Which share of In replaced by Al brings the density of InCuO2 (R-3m) to 6.42 g/cm³, within 0.06 g/cm³, was established by successive PBEsol calculations with the unnamed code. Only the settings 0, 33.3, 66.7 and 100 % can be examined, as the runs are restricted to these values.

At 100 %, the initial run yields 5.13 g/cm³. With the first run placed at one end of the range of settings and its result too low, the remaining candidates all lay on one side, and the following run, at 66.7 %, gave 5.70 g/cm³.

The straight line connecting the two latest results crosses the target at about 25 %, and the nearest available choice, 33.3 %, gives 6.11 g/cm³. From the last two runs, a linear estimate puts the target at roughly 8 %. The closest setting that can be used is 0 %, where the value is 6.40 g/cm³. This lies within the tolerance, and the search ended there.